The aim is to find, among 16 selenium-doped crystals, one with a change in volume per atom of 1.7 % (tolerance 0.2 %). Each candidate is calculated in turn with SevenNet-l3i5+D3(BJ) in SevenNet. Known distances to the site's neighbours from earlier calculations, per candidate:

| candidate | crystal structure | defect | mean distance to neighbours (Å) |
|---|---|---|---|
| GaN | zinc blende | Se-doped, cell of 32 atoms | 2.3309 |
| NaAgBr2 | R-3m | Se-doped, cell of 28 atoms | 2.8091 |
| SrRu2O6 | P-31m | Se-doped, cell of 27 atoms | 2.4018 |
| Ga3InAs2P2 | R3m | Se-doped, cell of 32 atoms | 2.6345 |
| Ga4InN5 | I-4 | Se-doped, cell of 30 atoms | 2.3587 |
| Si3Ge3N8 | R3 | Se-doped, cell of 28 atoms | 2.2970 |
| Li2CdSnS4 | Pmn2_1 | Se-doped, cell of 32 atoms | 2.5392 |
| BaMg2Bi2 | P-3m1 | Se-doped, cell of 30 atoms | 2.8494 |
| Cu3PS4 | Pmn2_1 | Se-doped, cell of 32 atoms | 2.3437 |
| LuScBr2O2 | P4mm | Se-doped, cell of 24 atoms | 3.0943 |
| Ca2H2BrCl | P4mm | Se-doped, cell of 24 atoms | 2.9291 |
| Sb2Te2S | R3m | Se-doped, cell of 35 atoms | 2.8513 |
| GaIn7Sb7As | Cm | Se-doped, cell of 32 atoms | 2.7940 |
| Li3Bi | P6_3/mmc | Se-doped, cell of 24 atoms | 2.9030 |
| TiPI | P3m1 | Se-doped, cell of 27 atoms | 2.5450 |
| CuI | P3m1 | Se-doped, cell of 36 atoms | 2.3773 |

Earlier results for selenium-doped crystals show that those with a larger distance to the site's neighbours mostly have a smaller change in volume per atom. That guides the choice here.

First candidate: Se-doped Sb2Te2S, with a change in volume per atom of 0.7 %. Since the value is too low, a smaller distance to the site's neighbours is needed. Se-doped GaIn7Sb7As, with 2.7940 Å, gives -0.8 %. For Se-doped GaIn7Sb7As the value moved away from the target. The tendency with distance to the site's neighbours does not hold here. Since the value is too low, a smaller distance to the site's neighbours is needed. Se-doped TiPI, with 2.5450 Å, gives 0.3 %. The result is too low. Se-doped SrRu2O6, whose distance to the site's neighbours is 2.4018 Å and so smaller, gives 1.6 %. That is close enough to 1.7 % to be within the tolerance, so this crystal is the one sought.